This part looks for a crystal among 12 crystals that contain tungsten whose Young's modulus is 108 GPa, with a tolerance of 8 GPa. Candidates are calculated one after the other with PET-OMAD-S, using UPET. Earlier calculations give the volume per atom for every candidate, as shown in the following table.

| candidate | structure | volume per atom (Å³) |
|---|---|---|
| TaWSi2Ge2 | Cm | 14.6 |
| WTeO6 | P4/mmm | 14.3 |
| Ta3WS8 | Cmmm | 19.1 |
| Zr3WSi2 | Fmm2 | 17.4 |
| Pt3W2Ge | Cm | 15.0 |
| Ta2NbAl2W3 | C2 | 16.1 |
| ZrCu2WO6 | R-3 | 11.1 |
| WMo3N4 | P2/m | 9.8 |
| TiTaW2 | P4/mmm | 16.1 |
| WSO2 | P4/mmm | 16.9 |
| NbW6 | C2/m | 15.9 |
| TaW2 | I4/mmm | 16.3 |

Earlier results for crystals that contain tungsten show that those with a larger volume per atom mostly have a lower value of the Young's modulus. This was used to guide the choice of candidates.

Starting with TiTaW2, the Young's modulus comes out as 120 GPa.

Since the result is above the target, a crystal with a larger volume per atom is chosen next. This is TaW2, whose volume per atom is 16.3 Å³, and it gives 252 GPa.

Against the rule of thumb, TaW2 gives a value further from the target. So the volume per atom is only a rough guide, and more candidates are tried. Since the result is above the target, a crystal with a larger volume per atom is chosen next. This is Ta3WS8, whose volume per atom is 19.1 Å³, and it gives 103 GPa.

With this value inside the tolerance, this crystal is the one that was looked for.